**Which of the crystals of three elements has the wanted elastic constant C44**

The target is an elastic constant C44 of 87.6 GPa, with a tolerance of 3.0 GPa, among 10 crystals of three elements. Each candidate is calculated separately with MACE-MPA-0 in MACE 0.3.16. Earlier calculations already provide the volume per atom of all candidates:

```
candidate,volume per atom (Å³)
TiFe3N (Pm-3m),10.7
ZnAlPd (half-Heusler),17.5
CdCuO2 (P4/mmm),12.0
ZnPb3S4 (R-3m),24.2
Mn3Al5Ag2 (P4/mmm),14.6
TbZn2Ga (Heusler),18.3
GaFe3C (Pm-3m),10.8
ZnFe2Se4 (spinel),19.1
NiHgF3 (cubic perovskite),13.5
Fe9Pd2Pt (P4/mmm),13.0
```

Among crystals of three elements, a larger volume per atom has mostly gone with a lower elastic constant C44 in earlier results, so the next candidate is chosen accordingly. I started with Fe9Pd2Pt and got an elastic constant C44 of 82.8 GPa. Too low. The next candidate is CdCuO2, whose volume per atom is smaller at 12.0 Å³, and it gives 14.3 GPa. CdCuO2 broke the rule of thumb and moved the result away from the target, so more than the volume per atom is involved. The search continues. To bring the value up, the next candidate has a smaller volume per atom: TiFe3N (10.7 Å³). The result is 85.7 GPa. That matches the target within the tolerance, so the search stops with this crystal.